# Share of Sn replaced by Ge as a handle on the lattice parameter a of SnTe (rock salt)

For SnTe (rock salt), the task is to tune the share of Sn replaced by Ge until the lattice parameter a is 6.08 Å to within 0.02 Å. The calculations were done with PBEsol in GPAW 26.7.0. For reference, the setup only allows runs at 0, 25, 50, 75 and 100 %.

The first run, at 100 %, gives 5.89 Å. Since the first run used an extreme setting and its value was too low, the search can only move one way from there. The next run, with 75 %, gave 6.00 Å. A straight line through the last two runs hits the target at about 57 %. The nearest setting available is 50 %, which gives 6.09 Å. This one is inside the tolerance, which ends the search.